This search looks among 10 crystals that contain manganese for one whose maximum atomic spin moment is 4.45 μB within 0.06 μB, calculating candidates one by one with LDA in CP2K. All structures had previously been relaxed with rev-vdW-DF2, a different method from the one used for the properties. The candidates and their densities of states near the Fermi level, known from earlier calculations, are listed below.

| candidate | DOS within 0.2 eV of the Fermi level (states/eV per atom) |
|---|---|
| MnPSe3 (C2/m) | 0.36 |
| Mn2BiP2 (P6_3/mmc) | 0.72 |
| TiMnSe3 (R3m) | 0.62 |
| MnGeO2 (C2/m) | 0.23 |
| Mg2Mn2Te2SeS (P4mm) | 0.17 |
| VMnBr2N2 (P-6m2) | 0.47 |
| MnNiTe2 (R3m) | 0.47 |
| Mn2Sb2Te5 (P-3m1) | 0.16 |
| MnInPCl (R3m) | 0.61 |
| TiMnS2Br2 (Pmm2) | 0.58 |

For crystals that contain manganese, earlier results indicate that the maximum atomic spin moment is mostly smaller where the density of states near the Fermi level is higher, and the search made use of this.

The first candidate is MnInPCl, whose maximum atomic spin moment comes out as 3.23 μB. To raise the result, we choose a crystal with a lower density of states near the Fermi level, MnGeO2 at 0.23 states/eV per atom, which gives 4.49 μB. That places it within the tolerance, and the search concludes after two runs.